For 9 films with (001) faces, the aim was to find one with a band gap of 0.464 eV, within 0.100 eV. The band gap was obtained one candidate at a time, with PBE in VASP 6.6.1. Listed below is the mean nearest-neighbour distance of each candidate, taken from earlier calculations.

```json
[
  {"candidate": "Li2SO4(001)", "crystal structure": "P2_1/c", "film": "8.0 Å", "mean nearest-neighbour distance (Å)": 1.6091},
  {"candidate": "ScAlInN3(001)", "crystal structure": "–", "film": "13 Å, In at the surface", "mean nearest-neighbour distance (Å)": 2.1235},
  {"candidate": "MgTa2O6(001)", "crystal structure": "P4_2/mnm", "film": "13.9 Å", "mean nearest-neighbour distance (Å)": 1.9374},
  {"candidate": "In(001)", "crystal structure": "fcc", "film": "9.5 Å", "mean nearest-neighbour distance (Å)": 3.3639},
  {"candidate": "GeO2(001)", "crystal structure": "rutile", "film": "5.8 Å", "mean nearest-neighbour distance (Å)": 1.8193},
  {"candidate": "AlGa2Au3(001)", "crystal structure": "–", "film": "10 Å, Al at the surface", "mean nearest-neighbour distance (Å)": 2.6167},
  {"candidate": "SnO2(001)", "crystal structure": "Pa-3", "film": "10.3 Å", "mean nearest-neighbour distance (Å)": 2.0592},
  {"candidate": "Mo(001)", "crystal structure": "bcc", "film": "11.1 Å", "mean nearest-neighbour distance (Å)": 2.6777},
  {"candidate": "Hf2Au(001)", "crystal structure": "I4/mmm", "film": "11.7 Å", "mean nearest-neighbour distance (Å)": 2.9534}
]
```

For films with (001) faces, a larger mean nearest-neighbour distance has been found in earlier results to go mostly with a smaller band gap. The choice was guided by this.

1. First, AlGa2Au3(001) was calculated, with a result of 0.000 eV.
2. To bring the result up, ScAlInN3(001) was taken next, as its mean nearest-neighbour distance of 2.1235 Å is smaller. It gave 0.382 eV.

This lies within the tolerance, and the search was stopped after two runs, with this crystal as the result.